**Picking out a crystal with the right volume per atom from crystals that contain caesium**

Our goal is a crystal with a volume per atom of 101.80 Å³, within 0.50 Å³, chosen from 11 crystals that contain caesium. The calculations use PBEsol in ABINIT, and we run them for one candidate at a time. To guide the search, we can use the mean atomic mass, which is known for all candidates. Here it is:

| candidate | structure | mean atomic mass (u) |
|---|---|---|
| CsRbSe3 | Cmc2_1 | 91.06 |
| CsClO3 | Pnma | 43.27 |
| Cs2PdC2 | P-3m1 | 79.25 |
| CsAgClF | P4/mmm | 73.81 |
| Cs2Sn2I3Cl3 | P-4m2 | 99.03 |
| CsCl | rock salt | 84.18 |
| CsSnBrCl2 | P4/mmm | 80.48 |
| CsPbICl2 | P4/mmm | 107.58 |
| Cs2ScAgCl6 | P4/mmm | 63.13 |
| Cs3Rb | Fm-3m | 121.05 |
| Cs2PbI3Cl3 | R3m | 106.67 |

Earlier calculations on crystals that contain caesium show a trend that guides our choice: crystals of this kind with a higher mean atomic mass mostly have a larger volume per atom.

We begin the search with Cs2Sn2I3Cl3. The result is 40.31 Å³. Since the value is too low, a crystal with a higher mean atomic mass is chosen next. This is Cs3Rb, with 121.05 u, and it gives 101.62 Å³. This matches the target of 101.80 Å³, so this crystal is the one we were looking for. The search took two runs.